At which pressure does the lattice parameter c of Ca2SiO4 (I4/mmm) reach 11.480 Å, within 0.020 Å? This is answered with r2SCAN calculations in VASP 6.6.1. The available settings are limited to 0, 4, 8 and 16 GPa.

First run, at 0 GPa: 11.680 Å.

Pressure usually shortens the lattice parameters. With the value too high, the next run uses 8 GPa and gives 11.540 Å.

The step was in the right direction but too small. At 16 GPa, further along, the result is 11.422 Å.

Settings 8 GPa and 16 GPa are neighbours, and the target 11.480 Å falls between their results. Both lie outside the tolerance, so no setting is accepted. 16 GPa comes closest, with 11.422 Å. By linear interpolation the target corresponds to roughly 12.1 GPa.

The following table lists each of the runs above in the order in which they were carried out.

| pressure (GPa) | c (Å) |
|---|---|
| 0 | 11.680 |
| 8 | 11.540 |
| 16 | 11.422 |